The aim is to find which of 10 crystals of space group P4/mmm has a mean nearest-neighbour distance of 2.4609 Å, within 0.0400 Å. The mean nearest-neighbour distance is calculated for one candidate at a time with PBEsol in VASP.

The mean atomic mass is already known for each candidate and is listed in the table below.

```
candidate      mean atomic mass (u)
Ba2NbAsO6                     53.85
Ba2Ca2Zn3HgO8                 54.97
Cd7Sb                        113.58
BiCl2F                        74.72
LaScIn6                      109.10
TaAl2W                       104.69
SrCaPb2O6                     63.81
Cs2LiAlI6                    106.11
HfVSiC                        67.38
TiNbAl2Ru4                    74.88
```

The next candidate was chosen using a trend from earlier results for crystals of space group P4/mmm: a higher mean atomic mass mostly goes with a larger mean nearest-neighbour distance.

We start with LaScIn6, which gives a mean nearest-neighbour distance of 3.1761 Å. This is too high, so a crystal with a lower mean atomic mass is next: HfVSiC, whose mean atomic mass is 67.38 u. It gives 2.3011 Å. From a straight line through the last two results, the target should lie at a mean atomic mass of about 75.00 u. TiNbAl2Ru4, at 74.88 u, is the nearest of those left and gives 2.6256 Å. A straight line through the last two results puts the target at a mean atomic mass of about 71.07 u. Of the remaining candidates, BiCl2F comes nearest (74.72 u), and it gives 2.4675 Å. The result matches the target of 2.4609 Å within the tolerance, so this crystal is the one sought.